**Target lattice parameter b for GaInSbAs (P2): a search over the share of In replaced by Al**

To find the share of In replaced by Al for which the lattice parameter b of GaInSbAs (P2) is 4.271 Å (within 0.007 Å), I ran a series of PBEsol calculations in GPAW. Only 0, 33.3, 66.7 and 100 % can be used as settings.

At 0 %, the first calculation yields 4.316 Å.

First run: an extreme setting, and the value is too high. There is nothing further out in that direction, so the search moves the other way. 66.7 % gives 4.220 Å.

Drawing a straight line through the two most recent results puts the target at roughly 31 %. The nearest setting I can use is 33.3 %. It gives 4.268 Å.

The value is within the tolerance, so the search was complete after three runs.